### Search for a prescribed formation energy among crystals that contain calcium

This search identifies, among 12 crystals that contain calcium, a crystal whose formation energy equals -2.384 eV/atom within 0.090 eV/atom, calculating one candidate at a time (PBEsol, VASP). Each candidate's mean nearest-neighbour distance, taken from earlier calculations, is listed in the table.

| candidate | structure | mean nearest-neighbour distance (Å) |
|---|---|---|
| Ca2TaBiO6 | P2_1/c | 2.1011 |
| CaAs3 | C2/m | 2.5952 |
| Ca3Ag3BiP2 | P-6 | 2.7874 |
| CaLi2HfSn4 | P4/mmm | 3.0716 |
| Ca2AgSn | Amm2 | 3.0787 |
| CaLi2MgAsPO8 | P3 | 1.7591 |
| CaTiCd4Sb4 | P2/m | 2.8926 |
| CaCu2P2 | I4/mmm | 2.4669 |
| CaMnIrP2 | I-4m2 | 2.4471 |
| Sr2CaTeO6 | C2/m | 2.0834 |
| Ca4Te3S | Pm-3m | 3.0810 |
| CaSn2Sb2 | P-3m1 | 3.0757 |

Earlier results show that crystals that contain calcium with a larger mean nearest-neighbour distance mostly have a higher formation energy. The selection follows this trend.

For Ca4Te3S, the first candidate, the formation energy is -1.713 eV/atom.

The value is too high. CaTiCd4Sb4, with a smaller mean nearest-neighbour distance (2.8926 Å), gives -0.184 eV/atom.

Contrary to the rule of thumb, CaTiCd4Sb4 moved the result away from the target. The mean nearest-neighbour distance alone does not decide, and the search goes on. To lower the result, the next candidate has a smaller mean nearest-neighbour distance: CaLi2MgAsPO8 at 1.7591 Å, yielding -2.395 eV/atom.

CaLi2MgAsPO8 satisfies the target of -2.384 eV/atom, giving -2.395 eV/atom.